**Choosing the share of In replaced by Ga that gives Y2Sc2In3N7 (Imm2) its target mean nearest-neighbour distance**

Task: determine the share of In replaced by Ga for which the mean nearest-neighbour distance of Y2Sc2In3N7 (Imm2) equals 2.168 Å to within 0.007 Å, using r2SCAN calculations in the unnamed code. Restrict the search to 0, 33.3, 66.7 and 100 %, since these are the only settings at which runs can be carried out.

A first calculation at 33.3 % yields 2.261 Å. The result is too high. To find the direction a second run is needed: at 66.7 % it gives 2.206 Å.

A linear estimate from the last two runs puts the target near 90 %. We take the closest setting, 100 %, and obtain 2.171 Å. That lies within the tolerance, and the search is complete after three runs.